Here's a search for the pressure at which Al2Co4Si3Ge (Cm) has a lattice parameter c of 6.815 Å (tolerance 0.010 Å). All runs are PET-OMat-S, done in UPET. We can only run at 0, 5, 10 and 15 GPa, which means the closest match among those is the best we can report.

First run: 15 GPa, giving 6.687 Å.

The current value is too low, and pressure usually shortens the lattice parameters. That makes 5 GPa the sensible next step. It gave 6.813 Å.

That sits within the tolerance of the target, so no further runs are needed. Total: two runs.